The task is to find the share of Se replaced by S at which PdSe2 (Pa-3) has a density of 5.489 g/cm³, within 0.090 g/cm³. Calculations with r2SCAN, run in VASP, provide the answer. The available runs cover 0, 37.5, 50, 87.5 and 100 % and nothing in between.

Starting from 87.5 %, the calculation gives 5.695 g/cm³. The result lies above the target, and one run cannot tell whether to raise or lower the setting. A second run at 100 % probes this and gives 5.447 g/cm³. The value meets the target of 5.489 g/cm³ within the tolerance. The search is complete after two runs. An interpolation between the runs places exactly 5.489 g/cm³ near 97.9 %.